Among 10 crystals that contain copper, the search looks for one whose entropy at 298 K comes to 26.4 J/(K·mol of atoms), give or take 0.6 J/(K·mol of atoms), calculating candidates one by one with PBEsol in VASP 6.6.1.

Each candidate comes with a known mean atomic mass, collected in the table below.

| candidate | structure | mean atomic mass (u) |
|---|---|---|
| LaCuO2 | R-3m | 58.6 |
| Li2CuGe | F-43m | 37.5 |
| NiCuSn | I4/mmm | 80.3 |
| AlIn2Cu3O6 | C2/m | 45.3 |
| Sc4CuRu3 | Im-3m | 68.3 |
| ZnCu2GeTe4 | I-42m | 96.9 |
| ZnBe2Cu3 | P-3m1 | 45.7 |
| CuIr | WC type | 127.9 |
| CuAu | P4/mmm | 130.3 |
| SrCu2Se2 | I4/mmm | 74.5 |

For crystals that contain copper, previous calculations show that those with a higher mean atomic mass usually also have a higher entropy at 298 K, and the search makes use of this trend. For ZnBe2Cu3, the first crystal tried, the result is 27.7 J/(K·mol of atoms). Being too high, the result points towards a lower mean atomic mass, so Li2CuGe is tried next. Its mean atomic mass is 37.5 u, and it yields 26.1 J/(K·mol of atoms). With that, the target of 26.4 J/(K·mol of atoms) is met within the tolerance, and the search has found its crystal after two runs.